Search over pressure for a chosen lattice parameter c in GaCu6Sb (Pmm2)

This section records a search for the pressure that brings the lattice parameter c of GaCu6Sb (Pmm2) to 4.483 Å, with a tolerance of 0.008 Å. All runs use PBEsol in VASP 6.6.1. Calculations are available only at the following settings: 0, 5, 10 and 15 GPa.

The search begins at 10 GPa, which gives 4.501 Å.

Because pressure usually shortens the lattice parameters, a value that is too high points the search towards 15 GPa, where the result is 4.460 Å. The target of 4.483 Å is bracketed by the neighbouring settings 10 GPa and 15 GPa, but neither result lies within the tolerance. The closest is 10 GPa, which gives 4.501 Å. A linear interpolation between the two results suggests that the target would be reached at around 12.2 GPa. No setting is therefore selected.